### Search among crystals of space group Im-3m for a wanted density of states near the Fermi level

This search went through 8 crystals of space group Im-3m to find one with a density of states near the Fermi level of 0.68 states/eV per atom, within 0.01 states/eV per atom, with the density of states near the Fermi level obtained for each candidate in turn from optB88-vdW calculations in VASP 6.6.1.

For all candidates, the mean atomic mass was available in advance, as listed in the following table.

| candidate | mean atomic mass (u) |
|---|---|
| Ti3Mo5 | 77.9 |
| V3Mo5 | 79.1 |
| Mn3AlPt4 | 121.5 |
| Mn3AlNi4 | 53.3 |
| W3Mo5 | 128.9 |
| Ta3Mo5 | 127.8 |
| Mn3AlIr4 | 120.1 |
| Mn3AlCo4 | 53.4 |

The choice of the next candidate followed earlier results for crystals of space group Im-3m, in which a higher mean atomic mass was mostly accompanied by a lower density of states near the Fermi level.

1. We started with Ti3Mo5, which gave 1.31 states/eV per atom.
2. With the result too high, we chose W3Mo5, whose mean atomic mass of 128.9 u was higher. Its calculation gave 0.57 states/eV per atom.
3. The last two results, joined by a straight line, suggested a mean atomic mass of about 121.3 u. The next run was therefore for Mn3AlPt4, at 121.5 u, and gave 0.58 states/eV per atom.
4. The value fell short of the target, so the search turned to a crystal with a lower mean atomic mass, Mn3AlIr4 at 120.1 u. The result was 0.68 states/eV per atom.

With this result close enough to 0.68 states/eV per atom, the search among the crystals was complete.